For Si2GeO6 (C222), the aim is a volume per atom of 15.3 Å³ within 0.1 Å³. The biaxial strain in the (100) plane is varied, and each setting is calculated with PBEsol in GPAW. The available settings for this search are -3, -1.5, 0, +1.5 and +3 %, so the answer has to be taken from these alone.

The first run, at +1.5 %, gives 15.1 Å³. Because stretching a crystal usually gives it more volume, a result that is too low tells us which side of the range to try next. We therefore choose +3 % and obtain 15.3 Å³. This lies within the tolerance, which completes the search.